Among 10 crystals of space group I4/mcm, one with a quasiparticle mass enhancement of 1.26 to within 0.05 was sought. Candidates were calculated one at a time with PBEsol+DMFT in w2dynamics. All crystal structures were relaxed beforehand with r2SCAN. The DMFT results are for the paramagnetic state at 600 K.

From earlier calculations, the maximum instantaneous d-shell moment is already known for every candidate. These values are collected below.

| candidate | max. instantaneous moment of a d shell (μB) |
|---|---|
| Hf2Ni | 1.04 |
| SrRuO3 | 1.85 |
| Ta2Co | 1.43 |
| CoPb2 | 1.48 |
| RuSn2 | 1.46 |
| Al5Ni | 0.97 |
| Mn2C | 2.26 |
| Al2Ni | 0.95 |
| Ta2Ni | 1.08 |
| Al5Ru | 1.35 |

Earlier results for crystals of space group I4/mcm show that those with a larger maximum instantaneous d-shell moment mostly have a larger quasiparticle mass enhancement. This trend guided the choice of candidates.

To begin, Al5Ru is taken, giving a quasiparticle mass enhancement of 1.03. Below target. Next is CoPb2, chosen for its larger maximum instantaneous d-shell moment (1.48 μB), with the result 1.70. From a straight line through the two most recent results, the target corresponds to a maximum instantaneous d-shell moment of roughly 1.39 μB. The nearest remaining candidate, Ta2Co (1.43 μB), gives 1.08. Since the value is below the target, the next choice is RuSn2, whose maximum instantaneous d-shell moment is larger at 1.46 μB. The result is 1.13. Based on the results so far and the rule guiding the search, the sought crystal should have a maximum instantaneous d-shell moment between 1.46 μB and 1.48 μB. None of the untried candidates falls in this interval, so the search ended without a match after four runs. The closest result was that of RuSn2, at 1.13.